### Finding a crystal with a given ionisation energy among films with (100) faces

Here we search for an ionisation energy of 6.974 eV, within 0.100 eV, among 12 films with (100) faces. Candidates are calculated one at a time with r2SCAN in the unnamed plane-wave code.

For each candidate, the mean nearest-neighbour distance is known from earlier calculations, as shown in the table.

| candidate | crystal structure | film | mean nearest-neighbour distance (Å) |
|---|---|---|---|
| WO3(100) | P4/ncc | 13.1 Å | 1.79 |
| SrTiO3(100) | I4/mcm | 5.5 Å | 1.96 |
| Al5As2P3(100) | Imm2 | 7.9 Å | 2.35 |
| Ga3As2P(100) | I-4m2 | 8.0 Å | 2.39 |
| ZrTiO4(100) | Pmma | 7.8 Å | 1.92 |
| Rb2SiI5Br(100) | I4mm | 15.8 Å | 2.86 |
| Sr2ZrSnO6(100) | P4/mbm | 8.7 Å | 2.11 |
| MgSb2O6(100) | P4_2/mnm | 9.4 Å | 1.96 |
| Sr2ZrTiO6(100) | I4/m | 11.2 Å | 2.05 |
| SrCaTi2O6(100) | I-42m | 5.4 Å | 1.95 |
| ScZrTaO6(100) | P4_2nm | 9.6 Å | 1.96 |
| Li2MgZrO4(100) | I-4m2 | 4.2 Å | 2.05 |

Earlier results for films with (100) faces show that those with a larger mean nearest-neighbour distance mostly have a lower ionisation energy. We use this to guide the choice.

Starting with Al5As2P3(100), we get an ionisation energy of 5.874 eV. Since we are below the target, we move to a smaller mean nearest-neighbour distance and try Sr2ZrTiO6(100), with a mean nearest-neighbour distance of 2.05 Å. This gives 6.347 eV. We need a higher result, which points to a smaller mean nearest-neighbour distance. ZrTiO4(100), with 1.92 Å, gives 6.947 eV. The result is within the tolerance, and this crystal is the one the search was after.